# Finding the pressure that gives SiO2 (P4_12_12) the wanted bulk modulus

This page tracks a search: what pressure brings the bulk modulus of SiO2 (P4_12_12) to 44.9 GPa, to within 2.0 GPa? The calculations use PET-OMAD-S in UPET. We can run the calculations only at 0, 1.5, 3 and 6 GPa.

Our first run uses 0 GPa and returns 12.1 GPa. Our first run sits at an extreme setting, and its value comes out too low. Only settings on one side remain, so we try 3 GPa next, which gives 27.7 GPa. From the last two runs, a linear estimate gives about 6.3 GPa. The nearest setting we can use is 6 GPa, and it gives 45.9 GPa. With this result inside the tolerance, the search is complete.